The aim is to find, among 15 crystals of space group P-43m that contain germanium, a crystal whose formation energy is within 0.050 eV/atom of −0.627 eV/atom. Each candidate is calculated in turn with PBEsol in VASP 6.6.1.

The table lists the mean nearest-neighbour distance of each candidate from previous calculations.

```
candidate    mean nearest-neighbour distance (Å)
Ti4Ge3C                                   2.1719
Nb4Ge3C                                   2.2152
Ni4Si5Ge3                                 2.3651
Si4Ge3Sn                                  2.4356
ZrPtGe                                    2.6857
Mg4GeBr4                                  2.7328
Li4Al4SiGe3                               2.5635
Rb4GeS4                                   2.6917
ZrHf3Pt4Ge4                               2.6405
Ge5Sn3                                    2.5535
Si5Ge3                                    2.3748
SiGe3C4                                   1.9276
Sr4GeBr4                                  3.0542
Ge7Sn                                     2.4941
Si4GeC3                                   1.9910
```

Since earlier results for crystals of space group P-43m that contain germanium show that a larger mean nearest-neighbour distance mostly goes with a lower formation energy, the choice follows this trend.

The first candidate, SiGe3C4, gives 0.206 eV/atom. Too high. The next candidate has a larger mean nearest-neighbour distance: Ni4Si5Ge3, at 2.3651 Å, gives −0.339 eV/atom. A straight line through the last two points gives a mean nearest-neighbour distance of about 2.5963 Å. We take Li4Al4SiGe3, whose mean nearest-neighbour distance of 2.5635 Å is nearest among those left, and obtain −0.280 eV/atom. The result for Li4Al4SiGe3 moved away from the target, against the rule of thumb, so the mean nearest-neighbour distance is not all that counts. The search continues. Being too high, the result calls for a larger mean nearest-neighbour distance. Mg4GeBr4, with 2.7328 Å, gives −0.807 eV/atom. A linear estimate from the last two results places the target at a mean nearest-neighbour distance of about 2.6750 Å. The closest remaining candidate is ZrPtGe, at 2.6857 Å, which gives −0.595 eV/atom. The search therefore ends here, with this crystal as the one sought.